This search looks for the strain along [11-20] under uniaxial stress that gives PtSe2 (CdI2 type) a transverse strain of 0.44 %, within 0.04 %. All runs use rev-vdW-DF2 in VASP. Calculations can be done for -1, -0.5, +0.5 and +1 % and for no other settings.

The first run is at +0.5 %. It gives -0.22 %.
The value so far is too low. It is known that a crystal that is stretched in one direction usually shrinks across it. So the next setting is -0.5 %. It gives 0.23 %.
A straight line through the last two runs reaches the target at about -0.97 %. The nearest available setting is -1 %. It gives 0.46 %.
This lies within the tolerance. The search ends.